**A search by minimum direct gap among crystals that contain germanium**

Question: which of 10 crystals that contain germanium has a minimum direct gap of 4.725 eV, within 0.200 eV? The minimum direct gap is calculated with HSEsol in VASP, one candidate at a time. The atomic positions and cells were relaxed with PBE before this step.

Known beforehand: the mean atomic mass of every candidate.

\begin{tabular}{lrr}
\hline
candidate & structure & mean atomic mass (u) \\
\hline
TiPtGe & half-Heusler & 105 \\
GeCO4 & C2 & 25 \\
SiGe9 & Imm2 & 68 \\
Hf3GeO8 & Amm2 & 61 \\
Si8GeSn & R3m & 42 \\
TiGe2SnO6 & R3m & 41 \\
SiGeN2O & Cm & 29 \\
Ge2Sb2S5 & Cm & 61 \\
GeTe & rock salt & 100 \\
K2Na2GeSe4 & Fddd & 57 \\
\hline
\end{tabular}

For crystals that contain germanium, a higher mean atomic mass mostly goes with a smaller minimum direct gap. We use this to pick the next candidate. Start with GeTe. Result: 0.590 eV. Too low. Next comes a crystal with a lower mean atomic mass, SiGeN2O (29 u). Result: 4.813 eV. SiGeN2O reaches the target with 4.813 eV.